# Band gap of SiC (zinc blende) as a function of shear strain ε_xy

This search varies the shear strain ε_xy for SiC (zinc blende). The target is a band gap of 1.05 eV, give or take 0.01 eV. The calculations use PBEsol in the unnamed code. The runs are limited to 0, +0.29, +0.57, +0.86, +1.14, +1.43, +1.71 and +2 %.

First run: at 0 %, the value is 1.24 eV. The first run at an extreme setting gave a value that was too high. This leaves settings on one side only. We therefore try +0.57 %. The result is 1.18 eV. A straight line through the last two runs reaches the target at about +1.80 %. The nearest available setting is +1.71 %. It gives 1.01 eV. The last two runs, joined by a straight line, hit the target near +1.44 %. The closest available setting is +1.43 %, which gives 1.05 eV. This result meets the target. The search stops after four runs.